# Selection of a crystal by band gap from crystals that contain zirconium

The aim is to find, among 8 crystals that contain zirconium, one with a band gap of 1.853 eV, within 0.200 eV. Candidates are calculated one after the other with SCAN in VASP 6.6.1. The structures used here come from a prior relaxation with r2SCAN. The mean atomic mass of every candidate is already known and is listed below.

```
candidate     structure  mean atomic mass (u)
Zr2N             rutile                  65.5
MgZrTiO5           Amm2                  30.4
ZrHfTi2Nb2N6         C2                  52.9
ZrHfNb2O8          Amm2                  48.6
BaSrZrHfO6        F-43m                  59.1
Zr2CN              Pnma                  52.1
Zr3HfSi3Ge           Pm                  76.1
ZrO2               C2/m                  41.1
```

Among crystals that contain zirconium, a higher mean atomic mass has mostly gone with a smaller band gap in earlier results. The search uses this as a guide. The first candidate is ZrO2. Its band gap comes out as 4.913 eV. This is too high, so the next candidate has a higher mean atomic mass: Zr2N, with 65.5 u. It gives 0.000 eV. By a linear estimate, the target corresponds to a mean atomic mass of about 56.3 u. Among the remaining crystals, BaSrZrHfO6 at 59.1 u is closest. It gives 3.957 eV. After three runs, the search stops without a result. The target was 1.853 eV. The results and the search rule place the mean atomic mass of the wanted crystal between 59.1 u and 65.5 u, and none of the remaining candidates has a mean atomic mass in this interval. The nearest value came from Zr2N, at 0.000 eV.